The task is to find which of 13 films that contain selenium has an electron affinity of 3.369 eV, within 0.040 eV. The electron affinity is calculated one candidate at a time with PBE+D3(BJ) in CP2K. The crystal structures themselves had been relaxed beforehand with a different method, PBEsol.

From earlier calculations, the band gap of each candidate is already known:

```
candidate        crystal structure    film  band gap (eV)
ZnSe2(110)                    Pa-3   8.8 Å          0.889
Hg2SeS(11-20)                 P3m1   4.3 Å          1.517
Zn2SeS(010)                 Pmc2_1   6.7 Å          1.919
NaSbTeSe(11-20)                R3m   6.3 Å          0.627
Zn3TeSeS(11-20)               P3m1   8.1 Å          2.001
Mg3Se2S(100)                 I-4m2   8.3 Å          2.890
GaCuSe2(110)                 I-42d   4.0 Å          1.953
Bi2SeO2(101)                I4/mmm  11.1 Å          1.323
Zn2HgSe3(100)                 Imm2   8.2 Å          1.337
Hg5Te4Se(010)                   Cm   9.1 Å          0.748
AlInAg2Se4(100)                I-4  15.0 Å          0.403
AlCuSe2(110)                 I-42d   3.9 Å          2.472
La2SeO2(11-20)               P-3m1   4.0 Å          2.491
```

Earlier results for films that contain selenium show that those with a larger band gap mostly have a smaller electron affinity. That gives a sensible way to choose which candidate to try.

1. Starting with Hg5Te4Se(010), the calculated electron affinity is 3.947 eV.
2. Too high, so the next choice is a crystal whose band gap is larger. That is Zn2HgSe3(100), at 1.337 eV, and it comes out at 4.193 eV.
3. The rule of thumb did not hold for Zn2HgSe3(100), whose value moved away from the target. The band gap is only part of the picture, and the search goes on. Result too high. Next candidate Zn3TeSeS(11-20), band gap 2.001 eV, larger than before. Result 3.398 eV.

That is close enough to 3.369 eV, so the search stops with this crystal.